This brief seeks the biaxial strain in the (001) plane that brings the volume per atom of GaInTe2 (I4/mcm) to 28.7 Å³ within 0.1 Å³, using PBEsol in VASP 6.6.1. Calculations are restricted to 0, +1.2, +2.4 and +3.6 %, with no values in between.

At 0 %, the first result is 28.5 Å³.

So far the value is too low. It is known that stretching a crystal usually gives it more volume. Accordingly, +2.4 % is tried next and gives 29.5 Å³.

With the target bracketed by 0 % and +2.4 %, the next run is at +1.2 %, which gives 29.0 Å³.

Between 0 % and +1.2 % the result crosses 28.7 Å³, but no available setting gets close enough. The nearer of the two is 0 % (28.5 Å³). A straight-line estimate places the target at about +0.5 %.